The aim is to find the share of W replaced by Nb at which the volume per atom of W4TeSe4S3 (Cm) reaches 20.15 Å³, within 0.07 Å³. Calculations with LDA in SIESTA answer this. Calculations could be carried out at 0, 25, 50, 75 and 100 % and at no other settings.

Run one is at 75 %, with a result of 20.60 Å³. The result is above the target. With only one point, the direction is unknown. A run at 100 % gives 21.01 Å³. A linear estimate from the last two points puts the target near 48 %. We run at 50 %, the closest setting available. The result is 20.11 Å³. With 20.11 Å³ at 50 %, the target is met. Three runs were needed in all.

The table below lists all runs described above, in the order in which they were made.

```
share replaced (%)	volume per atom (Å³)
75	20.60
100	21.01
50	20.11
```